# Screening of crystals of space group P3m1 for elastic constant C11

The aim is to find, among 14 crystals of space group P3m1, one with an elastic constant C11 of 62.00 GPa to within 7.00 GPa. Candidates are calculated one after another using PBEsol in Quantum ESPRESSO 7.5.

The following table lists the mean nearest-neighbour distance of each candidate, known from earlier calculations.

| candidate | mean nearest-neighbour distance (Å) |
|---|---|
| NbMoSi | 2.528 |
| ZnBeTe2 | 2.486 |
| In2AsP | 2.570 |
| GaIn2P3 | 2.448 |
| MgZnCd2S4 | 2.420 |
| ZnBeS2 | 2.155 |
| Y2AlInN4 | 2.082 |
| Cd2HgTe3 | 2.818 |
| ZnBeSe2 | 2.281 |
| GaAlP2 | 2.358 |
| MgCdHgSe3 | 2.609 |
| Zn2Cd2SeS3 | 2.418 |
| SrAlGeH | 2.120 |
| ZnSiN2 | 1.779 |

For crystals of space group P3m1, earlier results indicate that the elastic constant C11 is mostly lower where the mean nearest-neighbour distance is larger. This trend guides the choice.

The search starts with GaIn2P3, whose elastic constant C11 is found to be 124.85 GPa.

The value is above the target. Moving to a larger mean nearest-neighbour distance, the search turns to In2AsP (2.570 Å), which gives 101.63 GPa.

From a straight line through the two latest points, a mean nearest-neighbour distance of about 2.778 Å is expected to meet the target. Next comes Cd2HgTe3, whose mean nearest-neighbour distance of 2.818 Å is the closest available, with a result of 63.52 GPa.

The search concludes with Cd2HgTe3, whose value of 63.52 GPa meets the target.